Which of 12 crystals that contain gallium has a volume per atom of 22.01 Å³, to within 0.50 Å³? To find out, the volume per atom is calculated for one candidate at a time with r2SCAN in VASP 6.6.1. What we do know beforehand is the mean atomic mass of every candidate, as follows.

```
candidate	mean atomic mass (u)
GaIn2As2P (I-4m2)	80
GaInCu2O4 (P-3m1)	47
Ga4SbAsP2 (Pm)	67
GaSnBO4 (Pnma)	38
GaFe6Si (R-3m)	54
KGaTe2 (I-42d)	91
ScGaCu2O4 (Imm2)	38
Ga2InAgS4 (I4/m)	61
Al5Ga3As8 (Cm)	59
Sc2Ga (P6_3/mmc)	53
GaInAsP (Cm)	73
GaBSb2 (R3m)	81
```

The choice is guided by what earlier results show for crystals that contain gallium: those with a higher mean atomic mass mostly also have a larger volume per atom.

1. Beginning with GaFe6Si, we obtain a volume per atom of 11.63 Å³.
2. The last result is too low. Going to a higher mean atomic mass means GaIn2As2P, with 80 u, and its result is 25.60 Å³.
3. A straight line through the last two results puts the target at a mean atomic mass of about 73 u. The nearest of the remaining candidates is GaInAsP, at 73 u, and it gives 24.15 Å³.
4. From the last two results, the linear estimate is a mean atomic mass of about 63 u. Ga2InAgS4 comes nearest among those not yet tried, with 61 u, and gives 22.22 Å³.

That settles it: this is the crystal that meets the target of 22.01 Å³.